The search looks for the pressure that brings the lattice parameter c of Co4Ni3Cu (Pmmm) to 6.7722 Å within 0.0030 Å, using LDA calculations in the unnamed code. The available settings are 0, 2, 4 and 6 GPa. Runs at other settings are not possible.

Run 1 at 0 GPa: 6.8043 Å. With the value too high, the search moves toward 2 GPa because pressure usually shortens the lattice parameters. That run gives 6.7870 Å. A straight line through the last two runs reaches the target at about 3.7 GPa. The nearest available setting, 4 GPa, gives 6.7702 Å. This meets the target 6.7722 Å within the tolerance. The search ends here, after three runs.